### Finding the biaxial strain in the (001) plane that gives NaLuO2 (I4_1/amd) a target minimum direct gap

For NaLuO2 (I4_1/amd), find the biaxial strain in the (001) plane that gives a minimum direct gap of 3.874 eV, to within 0.009 eV. You compute each setting with optB88-vdW in SIESTA. You can run the calculation only at 0, +0.75, +1.5 and +2.25 %.

The first run, at 0 %, gives 3.982 eV.

The first value is too high, and the setting behind it already lies at the edge of the range. The remaining candidates all lie on one side, and +0.75 % comes next. It yields 3.932 eV.

Drawing a straight line through the last two results puts the target near +1.62 %. The run at +1.5 %, the nearest setting, gives 3.870 eV.

That meets the target within the tolerance. The search ends here, after three runs.